The question here is at which biaxial strain in the (001) plane the strain normal to the plane of Ta (P4_2/mnm) reaches −0.671 %, within 0.090 %. I answered it with PBE calculations in VASP. I could run the calculations only at the following settings: -1, -0.5, +0.5 and +1 %.

My first calculation was made at −0.5 % and gave 0.500 %. The last result was too high, and because a crystal that is stretched in a plane usually gets thinner across it, the following run used +1 %. It returned −0.946 %. From a straight line through the previous two runs, I estimated about +0.71 %. The nearest setting available was +0.5 %, where the value came out as −0.483 %. This search found no suitable setting. For the neighbouring settings +0.5 % and +1 %, the results lie on either side of −0.671 %, each outside the tolerance. I take +0.5 %, at −0.483 %, as the closest, and linear interpolation suggests about +0.70 %.